### Strain along [11-20] under uniaxial stress as a handle on the maximum zone-centre phonon frequency without LO shift of SiGe (wurtzite)

At which strain along [11-20] under uniaxial stress does the maximum zone-centre phonon frequency without LO shift of SiGe (wurtzite) reach 409.69 cm⁻¹, to within 0.60 cm⁻¹? We answer this with LDA calculations in CP2K. Only the settings -2.4, -1.2, 0, +1.2 and +2.4 % are available for runs.

At 0 %, the first result is 413.30 cm⁻¹. The result lies too high. A single run shows no direction, so we add one at +2.4 %, giving 409.29 cm⁻¹. This meets the target of 409.69 cm⁻¹ within the tolerance, so no further runs are needed. In total the search took two runs.